# Screening films that contain cadmium for a given maximum atomic spin moment

Using PBEsol in Quantum ESPRESSO, the maximum atomic spin moment is calculated for candidates from a set of 9 films that contain cadmium, one after another, until one reaches 0.725 μB within 0.100 μB.

The following table summarizes the density of states near the Fermi level of the candidates, as obtained in earlier calculations.

\begin{tabular}{lrrr}
\hline
candidate & crystal structure & film & DOS within 0.2 eV of the Fermi level (states/eV per atom) \\
\hline
Na2CdFeAs2(001) & P-4m2 & 7.2 Å & 0.71 \\
Cd3Cu2O5(110) & – & 9 Å, Cu at the surface & 0.50 \\
MnCdTe2(11-20) & P-3m1 & 6.2 Å & 0.41 \\
MnCdSeS(11-20) & R3m & 7.6 Å & 0.16 \\
CdCoAs(100) & P4/nmm & 4.0 Å & 0.97 \\
CdCoTe2(11-20) & R3m & 6.4 Å & 1.01 \\
Cd3Fe2O5(001) & – & 12 Å, Fe at the surface & 0.80 \\
CdCoO2(10-10) & R-3m & 4.4 Å & 0.64 \\
CdCoIrSi(110) & P4mm & 4.0 Å & 1.19 \\
\hline
\end{tabular}

Earlier results for films that contain cadmium indicate that the density of states near the Fermi level and the maximum atomic spin moment mostly move in opposite directions. Candidates with a higher density of states near the Fermi level are therefore expected to have a smaller maximum atomic spin moment.

The first calculation is made for CdCoO2(10-10) and yields 2.179 μB. Since the result is above the target, a crystal with a higher density of states near the Fermi level is chosen next. This is CdCoAs(100), whose density of states near the Fermi level is 0.97 states/eV per atom, and its result is 0.791 μB. That result is within the tolerance, so this is the crystal that was sought.